At which strain along [010] under uniaxial stress does the uniaxial stress of In4Bi3Sb (Amm2) come to 0.26 GPa, within a tolerance of 0.04 GPa? Calculations with PBEsol, carried out in VASP, are used to answer this. Runs were possible at -1.6, -0.8, +0.8 and +1.6 % only, and the discussion below is confined to these settings.

Beginning at +1.6 %, the first run returns 0.51 GPa.

At −0.8 %, the calculation gives −0.19 GPa. This setting was selected because the preceding value was too high and because more stretching needs more tensile stress.

The straight line defined by the last two results crosses the target at roughly +0.74 %. The run at +0.8 %, the nearest setting, gives 0.27 GPa.

With this result, the target of 0.26 GPa is met within the tolerance, and the search concludes after three runs.

In summary, the complete sequence of runs is set out in the following table.

```
strain (%)	uniaxial stress (GPa)
1.6	0.51
-0.8	-0.19
0.8	0.27
```